Goal: find which of 14 crystals that contain chlorine has a minimum direct gap of 8.12 eV, within 0.20 eV. We calculate the minimum direct gap one candidate at a time with G0W0@PBE in VASP 6.6.1. All geometries had been relaxed with r2SCAN before this step. The candidates with their known mean atomic mass:

```
candidate	mean atomic mass (u)
LaTeCl (P4/nmm)	101
CsRbNaYCl6 (F-43m)	54
Na4Br3Cl (Pm-3m)	46
CsCdCl3 (cubic perovskite)	70
Cs2TeCl6 (Fm-3m)	67
TlClO4 (F-43m)	51
LiCl (rock salt)	21
NaCl (rock salt)	29
CsZnCl3 (cubic perovskite)	61
TaClO2 (P4/mmm)	62
K2PdCl4 (P4/mmm)	47
Cs2LiYCl6 (Fm-3m)	57
RbCl (rock salt)	60
K2BrCl (R-3m)	48
```

For crystals that contain chlorine, past results show mean atomic mass and minimum direct gap mostly moving in opposite directions: a higher mean atomic mass, a smaller minimum direct gap. That steers the search. The first run is LiCl, giving 8.97 eV. Since the value exceeds the target, the next candidate is NaCl, whose mean atomic mass is higher at 29 u. Its result is 8.06 eV. This is the crystal we were looking for, found after two runs.